Which of 11 crystals of space group P6_3/mmc reaches a volume per atom of 13.07 Å³? A deviation of up to 0.40 Å³ is accepted. The candidates are calculated one after the other, using r2SCAN-L in VASP 6.6.1.

The following table gives each candidate with its mean atomic mass, known beforehand.

\begin{tabular}{lr}
\hline
candidate & mean atomic mass (u) \\
\hline
MoP & 63.46 \\
MoN & 54.98 \\
Rh & 102.91 \\
Hf2AlN & 99.49 \\
MgCrN2 & 26.08 \\
Nb2AlN & 56.70 \\
Ti2AlN & 34.18 \\
Sn & 118.71 \\
MoAs & 85.44 \\
Ti2GaN & 44.87 \\
Ag3Sn & 110.58 \\
\hline
\end{tabular}

Earlier results cover crystals of space group P6_3/mmc. Within this group, the volume per atom is mostly larger when the mean atomic mass is higher. This trend guides the next choice.

1. The first candidate is Sn. Its volume per atom comes out as 35.64 Å³.
2. Since the value is too high, MgCrN2 follows. Its mean atomic mass of 26.08 u is lower. The calculation gives 8.57 Å³.
3. A linear estimate from the last two results gives a mean atomic mass of about 41.48 u. The closest remaining candidate is Ti2GaN, with 44.87 u. Its result is 12.94 Å³.

The condition is fulfilled by this crystal. No further candidates are examined.